### Target shear modulus among crystals of space group P-6m2

Which of 16 crystals of space group P-6m2 has a shear modulus of 212.76 GPa, within 8.00 GPa? Shear modulus is calculated for one candidate at a time with PBEsol in VASP.

Table: volume per atom per candidate, from earlier calculations.

```
candidate   volume per atom (Å³)
Cu3Ag3Sn2                 16.149
HfAlC2                    13.126
KPb2PCl2                  28.147
Ti2BrN                    13.172
Zr4AlSiN2                 15.603
Ba2Ag2BiAs                29.392
Mn3N                       8.950
TiNb2CN2                  10.502
BaLiAs                    26.446
Zr2HfNbN4                 11.309
La2LuScO6                 15.310
CoAg2Sn2                  18.312
WP2                       16.179
Y2Se2S                    28.950
NbW2CN2                   10.321
CsSr2AsI2                 39.525
```

Among crystals of space group P-6m2, a larger volume per atom has mostly gone with a lower shear modulus in earlier results, and the search uses this.

The search starts with Zr4AlSiN2, which gives 97.47 GPa. Too low. Next candidate with a smaller volume per atom: Mn3N (8.950 Å³), result 214.41 GPa. This crystal fits the search, which ends after two runs.